Task: find the pressure at which LiCuS (half-Heusler) has a minimum direct gap of 1.97 eV ± 0.03 eV, using r2SCAN+D3(BJ) in the unnamed code. Only 0, 4, 8 and 12 GPa are available as settings for the runs.

The run at 8 GPa comes first and returns 1.83 eV.
Too low. With a single point the direction is unknown, so we try 4 GPa, which gives 1.66 eV.
A straight line through the last two results points to roughly 11.3 GPa. We take 12 GPa, the nearest setting available, and get 1.98 eV.
That meets the target 1.97 eV within the tolerance. Search complete after three runs.